Target: a volume per atom of 11.776 Å³ (within 0.020 Å³) for V3Cr5 (P4/mmm). The biaxial strain in the (110) plane is varied and each setting is calculated with r2SCAN in VASP 6.6.1. Calculations are available only at -1, 0, +1 and +2 %.

A first calculation at 0 % yields 11.892 Å³. The value so far is too high. Since stretching a crystal usually gives it more volume, the next run uses -1 %, which gives 11.776 Å³. With this run the target of 11.776 Å³ is reached within the tolerance, after two runs in all.